# The effective hole mass across crystals that contain silicon and the search for a target value

We ask which of 9 crystals that contain silicon has an effective hole mass of 0.8 mₑ, within 0.1 mₑ, and calculate the effective hole mass one candidate at a time with PBE in VASP 6.6.1.

Each candidate already has a calculated band gap, shown in the table.

```
candidate	band gap (eV)
Si3CO8 (Cmmm)	2.0
ZrSiSn2O6 (Amm2)	2.0
Si9C (I-4)	0.8
TiSiO4 (Fmmm)	3.4
Si2Te3S (C2)	1.2
Mg3SiO5 (P4/nmm)	3.8
SiTeS (I2_12_12_1)	1.2
SiGe2SnO8 (Cmm2)	1.4
Zr2HfSiO8 (Pmm2)	1.6
```

Earlier work on crystals that contain silicon shows the effective hole mass mostly rising together with the band gap, so candidates with a larger band gap are expected to have a larger effective hole mass. The search starts with Si9C and yields 0.3 mₑ. Since the value lies below the target, we choose a larger band gap and calculate Si3CO8 (2.0 eV), which gives 1.5 mₑ. From a linear estimate, the target lies at a band gap of about 1.3 eV. Among the candidates left, SiGe2SnO8 is closest with 1.4 eV, giving 1.4 mₑ. Too high. The next candidate, Si2Te3S, has a smaller band gap (1.2 eV) and yields 0.8 mₑ. The search therefore ends with this crystal after four runs.